## Matching a wanted formation energy among crystals of two elements

The question is which of 12 crystals of two elements has a formation energy of −0.223 eV/atom, within 0.030 eV/atom. The formation energy is calculated with RPBE in SIESTA, for one candidate at a time.

The following table collects known values. It lists the mean nearest-neighbour distance of each candidate, as found in earlier calculations.

```json
[
  {"candidate": "SnSb7", "structure": "R-3", "mean nearest-neighbour distance (Å)": 3.029},
  {"candidate": "PdPt3", "structure": "Cu3Au type", "mean nearest-neighbour distance (Å)": 2.815},
  {"candidate": "HfN", "structure": "rock salt", "mean nearest-neighbour distance (Å)": 2.288},
  {"candidate": "Mg3Cd", "structure": "P6_3/mmc", "mean nearest-neighbour distance (Å)": 3.158},
  {"candidate": "Co3Ru", "structure": "Cmmm", "mean nearest-neighbour distance (Å)": 2.557},
  {"candidate": "Al11Cd", "structure": "Amm2", "mean nearest-neighbour distance (Å)": 2.830},
  {"candidate": "NbMo7", "structure": "C2/m", "mean nearest-neighbour distance (Å)": 2.757},
  {"candidate": "IrSi", "structure": "Pnma", "mean nearest-neighbour distance (Å)": 2.431},
  {"candidate": "Al2Co", "structure": "CdI2 type", "mean nearest-neighbour distance (Å)": 2.489},
  {"candidate": "NiSi", "structure": "CsCl type", "mean nearest-neighbour distance (Å)": 2.481},
  {"candidate": "TaAl2", "structure": "P6/mmm", "mean nearest-neighbour distance (Å)": 2.675},
  {"candidate": "Co3Rh", "structure": "Cmmm", "mean nearest-neighbour distance (Å)": 2.581}
]
```

Earlier work on crystals of two elements gives a rule. A larger mean nearest-neighbour distance mostly means a higher formation energy. The search follows this rule.

1. First, Co3Rh is calculated. The result is 0.054 eV/atom.
2. Since this is too high, IrSi is chosen next. Its mean nearest-neighbour distance, 2.431 Å, is smaller. It gives −0.656 eV/atom.
3. By a linear estimate, the target needs a mean nearest-neighbour distance of about 2.522 Å. Among the remaining crystals, Al2Co is closest (2.489 Å). It gives −0.229 eV/atom.

This crystal is the one sought. The search took three runs.